Finding the strain along [001] under uniaxial stress at which LaAlO3 (cubic perovskite) reaches a given minimum direct gap

The task is to determine at which strain along [001] under uniaxial stress the minimum direct gap of LaAlO3 (cubic perovskite) comes to 3.364 eV within 0.020 eV. Each run is a PBE calculation in VASP 6.6.1. The setting cannot be varied freely here, because results can be obtained at 0, +1, +2 and +3 % and at no other values.

We begin at 0 % and obtain 3.625 eV. The first run sat at the very edge of the available settings, and its value came out too high. That leaves only one direction in which to move, so the next run uses +1 %. The result is 3.522 eV. If the last two results are joined by a straight line, the target falls at about +2.5 %. We calculate at +3 %, the available setting nearest to it, and get 3.329 eV. The target therefore lies between the results at +1 % and +3 %, so the next run is at +2 %, which lies between them. It gives 3.423 eV. The target of 3.364 eV falls between the results for +2 % and +3 %, two neighbouring settings, and neither of these results lies within the tolerance. The nearer is +3 %, at 3.329 eV. If the result changed linearly between the two settings, the target would be reached at about +2.6 %.

The following table brings the runs together in the order in which they were made, so the steps of the exercise can be followed at a glance.

```
strain (%)  minimum direct gap (eV)
0                             3.625
1                             3.522
3                             3.329
2                             3.423
```